Calculations with HSE03 in VASP are used to find the thickness of a film with (10-10) faces at which the band gap of HgTe (wurtzite) comes to 0.8 eV, within 0.1 eV. All structures used here had first been relaxed with PBEsol. The choice is limited to 4, 8, 12 and 16 Å, since these are the only settings at which runs can be made.

A first run is made at 16 Å. It gives 0.6 eV. The search began at the edge of the available settings, where the result came out too low. This leaves one direction open, and the run with 8 Å gives 1.1 eV. Since the results at 8 Å and 16 Å are on opposite sides of the target, a run at 12 Å, which lies in between, follows. It gives 0.8 eV. The result lies within the tolerance, and the search stops here.